Goal: find the biaxial strain in the (010) plane at which the minimum direct gap of HfTiO4 (Pmn2_1) reaches 3.567 eV, within 0.020 eV. Calculated with PBEsol in VASP. We can compute at -3.6, -2.4, -1.2 and 0 % and at no other settings.

At 0 % the value is 3.507 eV. The first run used the setting at one end of the range. Its value was too low. Only settings on one side are left, so -1.2 % is next. It gives 3.563 eV. This is within the tolerance of the target. The search ends.